# TaNbP2 (Imm2): biaxial strain in the (010) plane required for a target density

Runs with PBEsol in CP2K 2026.2 are used to locate the biaxial strain in the (010) plane at which the density of TaNbP2 (Imm2) equals 8.855 g/cm³, within 0.009 g/cm³. Runs can be set up at -1, -0.5, 0, +0.5 and +1 %. Intermediate settings are not possible.

The first calculation, at 0 %, yields 8.938 g/cm³. Value too high at this point. Because stretching a crystal usually lowers its density, the correction points toward +0.5 %. Run at +0.5 %: 8.883 g/cm³. Still short of the target. Next run further on, at +1 %: 8.837 g/cm³. Search ended without a match. The results for +0.5 % and +1 %, which are neighbouring settings, lie on either side of 8.855 g/cm³, both outside tolerance. +1 % is closest at 8.837 g/cm³. Interpolated setting for the target: about +0.80 %.